Question: which of the 10 crystals of space group C2 reaches a Young's modulus of 150 GPa, within 9 GPa? It is answered by calculating one candidate at a time with rigid-ion Morse in LAMMPS.

Known volumes per atom of the candidates, from earlier calculations, are listed below.

```
candidate      volume per atom (Å³)
Mg3ZnGe4O12                  11.441
Ca2SiGeSn2O10                12.855
MgZn3Si4O12                  11.088
MgZn3Ge4O12                  12.914
Zr6SiGeO16                   11.165
SiO2                         17.853
SiSn3O8                      12.356
Si6GeSnO16                   14.830
CaZn2O3                      13.467
Zr6TiGeO16                   11.376
```

To choose the next candidate, use the trend seen earlier for crystals of space group C2: those with a larger volume per atom mostly have a lower Young's modulus. The search begins with SiSn3O8, which gives 164 GPa. Above the target: a larger volume per atom is needed, and MgZn3Ge4O12, at 12.914 Å³, gives 68 GPa. By a linear estimate from the last two results, the target lies at a volume per atom near 12.437 Å³. Closest among the rest is Ca2SiGeSn2O10, at 12.855 Å³, which gives 121 GPa. Based on the results so far and the search rule, the volume per atom of the wanted crystal should lie between 12.356 Å³ and 12.855 Å³. None of the untried candidates has a value there, so the search stops without a result. The closest value, 164 GPa, belongs to SiSn3O8.